Among 9 crystals that contain molybdenum, we seek a density of 10.063 g/cm³, within 0.080 g/cm³. Each trial is one r2SCAN+D3(BJ)-ATM+SOC calculation in the unnamed plane-wave code. The candidates, with their known mean atomic mass:

| candidate | mean atomic mass (u) |
|---|---|
| MoSeS (P-3m1) | 69.0 |
| ZrHfMo4 (F-43m) | 108.9 |
| MoS2 (P6_3/mmc) | 53.4 |
| MoSO (P4/nmm) | 48.0 |
| MoSe2 (P6_3/mmc) | 84.6 |
| MoTeS (P6_3mc) | 85.2 |
| MoSeS (P-6m2) | 69.0 |
| MoSn3S8 (P-6m2) | 59.0 |
| W3MoS8 (P-6m2) | 75.3 |

Earlier results for crystals that contain molybdenum show that a higher mean atomic mass mostly goes with a higher density. This guides the choice.

The first candidate is W3MoS8, with a density of 6.881 g/cm³. To bring the value up, we choose a higher mean atomic mass. ZrHfMo4 has 108.9 u and gives 10.076 g/cm³. The search ends here: this crystal is the one sought, after two runs.